Locating the thickness of a film with (10-11) faces at which NaIn2 (P6/mmm) attains a prescribed density of states near the Fermi level

We ask what thickness of a film with (10-11) faces brings the density of states near the Fermi level of NaIn2 (P6/mmm) to 0.704 states/eV per atom, allowing a deviation of 0.010 states/eV per atom. The answer is sought through calculations with PBE+D3 in CP2K 2026.2. The geometries on which these values rest were obtained earlier by relaxation with PBE. Only the settings 5.5, 8.3, 11.1 and 13.8 Å are open to calculation, which means that the value in question has to be located within this fixed set.

We begin at 13.8 Å, where the calculation gives 0.447 states/eV per atom.

The search began at an end of the available settings, where the result proved too low. With every remaining option on the opposite side, the natural next step was 11.1 Å, and it produced 0.471 states/eV per atom.

Moving on in the same direction, as the last step did not go far enough, we reach 8.3 Å, where the calculation gives 0.503 states/eV per atom.

This is closer, though not yet close enough, so we continue in the same direction to 5.5 Å, where the result is 0.710 states/eV per atom.

With this value inside the tolerance, the search comes to an end.